### Which of the crystals that contain indium has the wanted Fermi velocity

The target is a Fermi velocity of 9.64 ×10⁵ m/s, within 0.30 ×10⁵ m/s. The candidates are 9 crystals that contain indium. They are calculated one after the other with PBEsol+D3 in GPAW 26.7.0. The crystal structures were relaxed beforehand with PBE.

Already known for all candidates is the mean atomic mass, listed here:

```
candidate  structure  mean atomic mass (u)
InAgO2        P4/mmm                    64
GaInAsN         Pmm2                    68
InBSbAs         Pmm2                    81
InAlSb2         Pmm2                    96
InCd       CsCl type                   114
AlInBi2         Pmmm                   140
InCd         WC type                   114
InCuO2          P4mm                    53
InSb            Pmmn                   118
```

Earlier results for crystals that contain indium show that a higher mean atomic mass mostly goes with a higher Fermi velocity. This guides the choice among these candidates.

First comes InBSbAs. The calculated Fermi velocity is 6.34 ×10⁵ m/s. This is too low. The next candidate should have a higher mean atomic mass. InCd (CsCl type), at 114 u, gives 13.44 ×10⁵ m/s. By a linear estimate, the target corresponds to a mean atomic mass of about 96 u. Among those left, InAlSb2 (96 u) is closest. The calculation gives 9.54 ×10⁵ m/s. This crystal is the one we were looking for. The search ends after three runs.